This search goes through 15 films that contain nitrogen, calculating the ionisation energy of each in turn with r2SCAN in VASP, until one reaches 5.16 eV within 0.10 eV. Earlier calculations give the band gap of each candidate:

| candidate | crystal structure | film | band gap (eV) |
|---|---|---|---|
| H4NF(10-10) | P6_3mc | 3.8 Å | 6.482 |
| Al2PN(11-20) | P3m1 | 5.2 Å | 1.864 |
| Hf2N2O(001) | C2/c | 9.6 Å | 0.964 |
| GaBN2(11-20) | P3m1 | 4.3 Å | 1.875 |
| Mg2TaN3(010) | C2/m | 13.9 Å | 0.514 |
| Al2Ga3N5(110) | – | 8 Å, Al at the surface | 0.287 |
| Na3PN2O6(010) | Imm2 | 10.5 Å | 2.805 |
| Ga2AsN(11-20) | P3m1 | 5.4 Å | 0.836 |
| Sc2GaN3(100) | Cmc2_1 | 10.7 Å | 1.380 |
| ScN(110) | zinc blende | 10.3 Å | 1.872 |
| YSc2In2N5(010) | Imm2 | 6.9 Å | 1.219 |
| AlBN2(010) | Cm | 6.7 Å | 2.490 |
| YSc5N6(010) | Cmmm | 6.8 Å | 0.632 |
| Ge2N2O(110) | Cmc2_1 | 9.8 Å | 2.494 |
| In3P2N(11-20) | P3m1 | 5.9 Å | 0.765 |

Among films that contain nitrogen, earlier results show that a larger band gap mostly goes with a higher ionisation energy, and the choice follows this.

The first candidate is Mg2TaN3(010), and its ionisation energy comes out as 4.64 eV.

Too low. Turning to a larger band gap, the next candidate is YSc2In2N5(010) (1.219 eV), which gives 4.00 eV.

Against expectation, YSc2In2N5(010) lands further from the target. Clearly band gap alone does not decide, and the search continues. With the value too low, Na3PN2O6(010) is tried next for its larger band gap of 2.805 eV. Result: 5.60 eV.

Linear estimate: a band gap near 2.369 eV. The closest remaining candidate is AlBN2(010) at 2.490 eV, which yields 5.17 eV.

This is the crystal that was looked for. It meets 5.16 eV, and the search needed four runs.